For BaSrRu2O6 (Imm2), the pressure giving a lattice parameter a of 5.404 Å, with a tolerance of 0.008 Å, was searched for. The calculations were carried out at the PBEsol level using VASP. Calculations can be performed only at the following settings: 0, 5, 10 and 20 GPa.

Initially, 0 GPa was used, and 5.579 Å was obtained. So far the result is too high. It is known that pressure usually shortens the lattice parameters. Accordingly, 10 GPa is chosen as the next setting, and 5.485 Å is obtained. According to a straight line through the last two runs, the target lies at about 18.6 GPa. The closest setting available, 20 GPa, gave 5.409 Å. This lies within the tolerance, and the search is ended.